Looking for the biaxial strain in the (0001) plane that gives Si (P6_3/mmc) a minimum direct gap of 0.846 eV (within 0.040 eV). Using WC in Elk. Note on geometry. Relaxed earlier with PBEsol, a different method. Settings are limited to 0, +1.2, +2.4 and +3.6 %. Other values cannot be run.

At 0 % the value is 0.972 eV. Too high at the first run, which sat at the edge of the settings. So we can only go one way. The next run uses +1.2 %. Result: 0.760 eV. No setting meets the target. The target of 0.846 eV lies between the results for 0 % and +1.2 %. Neither result is within the tolerance. The closest is +1.2 %, with 0.760 eV. A straight line between the two results reaches 0.846 eV at about +0.7 %.